The pressure at which TiRuS4 (Cmmm) reaches a given volume per atom

Let us ask at what pressure the volume per atom of TiRuS4 (Cmmm) equals 17.90 Å³, allowing a tolerance of 0.07 Å³. The answer comes from calculations with PBE, made in CP2K 2026.2. We are restricted to the settings 0, 2.5, 5, 7.5 and 10 GPa, since these are the only ones for which calculations can be run.

The search starts at 0 GPa, where the calculation gives 18.66 Å³.

It helps here to recall that pressure lowers the volume per atom. The value obtained so far is too high, so the next run uses 5 GPa, on the side this indicates, and yields 17.89 Å³.

The result meets the target of 17.90 Å³ within the tolerance, which ends the search after two runs.